At what biaxial strain in the (010) plane does the density of Nb2O5 (Pmm2) reach 5.09 g/cm³, within 0.01 g/cm³? Calculations with PBEsol in VASP are used to answer this. Results can be obtained at -1, -0.5, 0, +0.5 and +1 % and at no other setting.

At -1 %, the starting point, the result is 5.20 g/cm³. It is known that stretching a crystal usually lowers its density. With the current value too high, the appropriate next setting is therefore -0.5 %, giving 5.16 g/cm³. Linear estimation from the last two runs suggests +0.38 %. Taking the nearest available setting, +0.5 %, one obtains 5.09 g/cm³. That result lies within the tolerance, and the search is complete.

The following table gives every run, in the sequence in which it was performed.

| strain (%) | density (g/cm³) |
|---|---|
| -1 | 5.20 |
| -0.5 | 5.16 |
| 0.5 | 5.09 |